Using PBE0 in the unnamed plane-wave code, I searched 10 crystals that contain potassium for a minimum direct gap of 7.12 eV, within 0.20 eV, one calculation at a time. I used crystal structures that had already been relaxed with PBEsol.

The table gives the mean atomic mass of each candidate, which I knew beforehand:

| candidate | mean atomic mass (u) |
|---|---|
| KLaTi2O6 (Amm2) | 37 |
| KIn2Cl3 (Immm) | 63 |
| KLaZr2O6 (Amm2) | 46 |
| KCd4P3 (R-3m) | 73 |
| KLaSn2O6 (P4/mmm) | 51 |
| KLaTi2O6 (I-42m) | 37 |
| KScZr2O6 (Amm2) | 36 |
| K2BiSbTe4 (C2/m) | 115 |
| KAg2Cl3 (Immm) | 60 |
| KNa2Cl3 (Immm) | 32 |

For crystals that contain potassium, earlier results show a clear tendency: a higher mean atomic mass mostly comes with a smaller minimum direct gap. I let this guide the choice.

1. The search opens with KIn2Cl3, whose minimum direct gap turns out to be 3.36 eV.
2. Falling short of the target, I turned to a crystal with a lower mean atomic mass, KNa2Cl3 at 32 u. It gives 7.12 eV.

That value is what I was looking for, so the search ends with this crystal.